# Selecting one of the crystals that contain cadmium by effective electron mass

Among 13 crystals that contain cadmium, I searched for one with an effective electron mass within 0.01 mₑ of 0.42 mₑ, calculating the candidates one at a time with rSCAN in VASP 6.6.1.

For each candidate, the minimum direct gap is already known from earlier calculations. I collect these values in the following table.

| candidate | structure | minimum direct gap (eV) |
|---|---|---|
| CdGeO3 | R-3c | 1.751 |
| Al4CdO7 | C2/c | 3.777 |
| CdTe | wurtzite | 1.140 |
| ZnCd4Se5 | I-4m2 | 1.072 |
| CdTe2 | Pa-3 | 0.905 |
| ZnCd2F6 | P-3m1 | 4.148 |
| Cd4HgSe5 | I-4m2 | 0.595 |
| MgCd2Te2S | I-4m2 | 1.558 |
| CdSnP2 | P-4m2 | 0.299 |
| MgCd4Se5 | I-4m2 | 1.330 |
| BeCd2Te2S | I-4m2 | 1.341 |
| Cd5Se4S | R3m | 1.002 |
| Cd2HgF6 | P-3m1 | 2.516 |

I relied on a trend seen in earlier results for crystals that contain cadmium: where the minimum direct gap is larger, the effective electron mass is mostly larger as well.

1. I started with Cd4HgSe5, which gives 0.06 mₑ.
2. That is too low, so I turned next to a crystal with a larger minimum direct gap: Al4CdO7, whose minimum direct gap is 3.777 eV. It gives 0.42 mₑ.

This crystal is the one I was looking for.